# Search among films that contain cobalt by net spin moment per atom

Using Quantum ESPRESSO 7.5 and LDA, the net spin moment per atom of 8 films that contain cobalt is calculated one candidate at a time until a value of 1.16 μB within 0.06 μB is found. The calculations were performed on structures relaxed in advance with PBE.

For each candidate, the density of states near the Fermi level has been obtained in earlier calculations. The values are as follows.

\begin{tabular}{lrrr}
\hline
candidate & crystal structure & film & DOS within 0.2 eV of the Fermi level (states/eV per atom) \\
\hline
Fe2CoAu(110) & Pmmm & 8.7 Å & 1.06 \\
Co2PtRuSi4(100) & – & 9 Å, Pt at the surface & 0.84 \\
Co2Rh(010) & Immm & 9.0 Å & 1.57 \\
Co3Cu2(111) & – & 10 Å, Cu at the surface & 0.86 \\
FeCo2(0001) & CdI2 type & 6.2 Å & 1.18 \\
Co2Ni3H5(001) & – & 9 Å, Co at the surface & 0.84 \\
Co3Ru2(111) & – & 10 Å, Ru at the surface & 1.41 \\
CoPt(101) & P4/mmm & 10.9 Å & 1.26 \\
\hline
\end{tabular}

Earlier results for films that contain cobalt show that those with a higher density of states near the Fermi level mostly have a larger net spin moment per atom. For films that contain cobalt, this is used to guide the choice.

The net spin moment per atom of Co2PtRuSi4(100), taken first, comes out as 0.00 μB.

With the result too low, CoPt(101) is calculated next, as its density of states near the Fermi level of 1.26 states/eV per atom is higher. The value obtained is 1.16 μB.

This is the crystal that was looked for. The search is concluded after two runs.